**Tuning the change in volume per atom of Cs2HgBiF6 (Fm-3m) by pressure**

At what pressure is the change in volume per atom of Cs2HgBiF6 (Fm-3m) equal to -8.09 %, within 0.30 %? We answer with PBEsol runs in VASP 6.6.1. The search is restricted to 1, 2, 3 and 4 GPa, since no other settings can be run.

The first run, at 1 GPa, gives -2.51 %. Since the first run sat at the end of the range and came out too high, the search can move in one direction only. Step: 2 GPa, giving -4.66 %. Drawing a straight line through the last two points puts the target near 3.6 GPa. We run the nearest setting, 4 GPa, and get -8.23 %. This lies within the tolerance, so the search ends after three runs.